Calculations with PET-OMat-S in UPET locate the pressure at which the mean nearest-neighbour distance of ScGa3N4 (P-6m2) comes to 2.0004 Å, accepting a deviation of 0.0009 Å. We compute this quantity only at 0, 1.5, 3, 4.5 and 6 GPa.

Starting at 1.5 GPa, we obtain a value of 2.0066 Å. With the current value too high, we turn to 3 GPa, because pressure usually brings the atoms closer together. This run yields 2.0023 Å. We continue in the same direction to 6 GPa, because the last step did not go far enough, and obtain 1.9938 Å. Since the results at 3 GPa and 6 GPa bracket the target, we choose 4.5 GPa, between them, and obtain 1.9980 Å. No setting meets the tolerance. The target of 2.0004 Å lies between the results for the neighbouring settings 3 GPa and 4.5 GPa, but neither falls close enough. The closest is 3 GPa, with 2.0023 Å, and a straight line between the two results reaches the target at about 3.7 GPa.